## Screening films with (11-20) faces that contain selenium for a chosen value of band gap

The task is to find which of 16 films with (11-20) faces that contain selenium has a band gap of 2.98 eV, within 0.09 eV. The band gap is calculated for one candidate at a time, with r2SCAN in VASP 6.6.1. We begin from the mean nearest-neighbour distances obtained in earlier calculations, shown for each candidate in the table that follows.

```json
[
  {"candidate": "Cd2SeS(11-20)", "crystal structure": "R-3m", "film": "7.8 Å", "mean nearest-neighbour distance (Å)": 2.59},
  {"candidate": "CdHgSeS(11-20)", "crystal structure": "P3m1", "film": "8.5 Å", "mean nearest-neighbour distance (Å)": 2.53},
  {"candidate": "MgPbSe2(11-20)", "crystal structure": "R-3m", "film": "4.1 Å", "mean nearest-neighbour distance (Å)": 2.62},
  {"candidate": "MgSnPbSe3(11-20)", "crystal structure": "P3m1", "film": "6.2 Å", "mean nearest-neighbour distance (Å)": 2.65},
  {"candidate": "Sn3TeSeS(11-20)", "crystal structure": "P3m1", "film": "6.4 Å", "mean nearest-neighbour distance (Å)": 2.67},
  {"candidate": "MgCdSe2(11-20)", "crystal structure": "R-3m", "film": "3.9 Å", "mean nearest-neighbour distance (Å)": 2.53},
  {"candidate": "Sn3TeSe2(11-20)", "crystal structure": "P-3m1", "film": "4.4 Å", "mean nearest-neighbour distance (Å)": 2.78},
  {"candidate": "MgHgTeSe(11-20)", "crystal structure": "R3m", "film": "6.7 Å", "mean nearest-neighbour distance (Å)": 2.63},
  {"candidate": "MgPbSeS(11-20)", "crystal structure": "P-6m2", "film": "5.9 Å", "mean nearest-neighbour distance (Å)": 2.63},
  {"candidate": "Ge4SnTe4Se(11-20)", "crystal structure": "R3m", "film": "8.4 Å", "mean nearest-neighbour distance (Å)": 2.73},
  {"candidate": "MgCdSeS(11-20)", "crystal structure": "P3m1", "film": "6.3 Å", "mean nearest-neighbour distance (Å)": 2.45},
  {"candidate": "In2TeSe(11-20)", "crystal structure": "R-3m", "film": "6.4 Å", "mean nearest-neighbour distance (Å)": 2.90},
  {"candidate": "MgCd2Te2Se(11-20)", "crystal structure": "P3m1", "film": "4.5 Å", "mean nearest-neighbour distance (Å)": 2.64},
  {"candidate": "Tl3AsSe3(11-20)", "crystal structure": "R3m", "film": "9.8 Å", "mean nearest-neighbour distance (Å)": 2.68},
  {"candidate": "ZnBeCdSe3(11-20)", "crystal structure": "P3m1", "film": "4.0 Å", "mean nearest-neighbour distance (Å)": 2.30},
  {"candidate": "Sn3Te2Se(11-20)", "crystal structure": "P-3m1", "film": "4.4 Å", "mean nearest-neighbour distance (Å)": 2.85}
]
```

Since earlier results for films with (11-20) faces that contain selenium show that a larger mean nearest-neighbour distance mostly comes with a smaller band gap, we choose the next candidate with this in mind.

1. Sn3TeSe2(11-20) is calculated first, and its band gap is 1.30 eV.
2. That is too low, so the next candidate should have a smaller mean nearest-neighbour distance: CdHgSeS(11-20), with 2.53 Å, which gives 1.54 eV.
3. As this falls short, the next choice is ZnBeCdSe3(11-20), whose mean nearest-neighbour distance of 2.30 Å is smaller, and its result is 2.96 eV.

The search is thus finished after three runs, since this crystal is the one we set out to find.